We want a crystal with a density of states near the Fermi level of 0.160 states/eV per atom, give or take 0.010 states/eV per atom, from a set of 12 crystals that contain carbon. Each candidate gets its own SCAN calculation in GPAW 26.7.0.

Here is the volume per atom of each candidate, from earlier calculations.

```
candidate         volume per atom (Å³)
Si3C (P3m1)                       14.7
WC (zinc blende)                  12.6
SiC (WC type)                      9.0
YMg2AsC (P4mm)                    18.6
Si3C (P-4m2)                      14.7
YMg2SbC (P4/mmm)                  19.4
HfC (rock salt)                   12.4
Si7C (P-43m)                      17.2
MoC (WC type)                     10.3
TaC (P6_3/mmc)                    12.9
NbC (rock salt)                   11.2
SiC (rock salt)                    8.2
```

For crystals that contain carbon, the volume per atom and the density of states near the Fermi level have mostly moved in opposite directions in earlier results. So we pick candidates with that in mind. For NbC, the first candidate, the calculation gives 0.351 states/eV per atom. Since the result is too high, we turn to Si3C (P3m1), which has a larger volume per atom (14.7 Å³). It gives 0.166 states/eV per atom. That matches 0.160 states/eV per atom within the tolerance, so this is our crystal.